Finding the biaxial strain in the (001) plane that gives TaRuSi (Ima2) the wanted density

The aim here is to find the biaxial strain in the (001) plane at which TaRuSi (Ima2) has a density of 11.899 g/cm³, within 0.020 g/cm³. The calculations use PBEsol in GPAW 26.7.0. Runs exist for -1, 0, +1 and +2 % and for no other settings.

At +1 %, the first result is 11.781 g/cm³. So far the result is too low. We know that stretching a crystal usually lowers its density, so the search moves to −1 %. That run gives 12.034 g/cm³. Going by a straight line through the last two runs, the target should be at about +0.1 %. Running at the nearest setting, 0 %, gives 11.907 g/cm³. This is close enough to the target of 11.899 g/cm³, and the search ends after three runs.